Among 12 crystals that contain molybdenum, we want one whose volume per atom comes to 16.9 Å³, within 0.3 Å³. The calculations use SevenNet-l3i5 in SevenNet 0.13.0, one candidate at a time.

For every candidate, the mean atomic mass is known in advance:

```
candidate            mean atomic mass (u)
FeNiMo4B4 (C2/m)                    54.16
CrMoN2 (Cc)                         43.99
TiAlCo8Mo2 (P3m1)                   61.52
IrMoO5 (Amm2)                       52.60
Ta2WMo3 (Amm2)                     138.93
Ti3Al2Mo3C4 (P3m1)                  44.45
WMo3 (P2/m)                        117.92
HfNbMo2N4 (P3m1)                    64.92
HfTiMo2 (P2/m)                     104.56
MoAs (Pnma)                         85.44
TaMo3 (P4/mmm)                     117.20
NbIr2MoSi2 (Pmc2_1)                104.91
```

For crystals that contain molybdenum, a higher mean atomic mass mostly goes with a larger volume per atom, as earlier results show. That helps us decide which candidate to try.

The first candidate is TaMo3, which gives 16.4 Å³. To bring the value up, we go to a crystal with a higher mean atomic mass: WMo3, at 117.92 u. This gives 16.0 Å³. Here the rule of thumb fails, since WMo3 gives a value further from the target. The mean atomic mass is not all that matters, so we keep searching. Since the result is too low, the next candidate should have a higher mean atomic mass. We take Ta2WMo3 (138.93 u) and get 16.7 Å³. This is the one we were after, with the target of 16.9 Å³ met, and the search ends after three runs.